The search concerns HfAlPd2 (Heusler): which pressure gives a longitudinal speed of sound of 4.556 km/s, within 0.030 km/s? It is carried out with PET-OMAD-S in UPET. The available settings are limited to 0, 4, 8 and 16 GPa.

A first run at 0 GPa gives 4.189 km/s.

An extreme setting was used first and produced a result below the target. Only one side of the range is left to search. 8 GPa gave 4.567 km/s.

This is close enough to the target. The search was completed in two runs.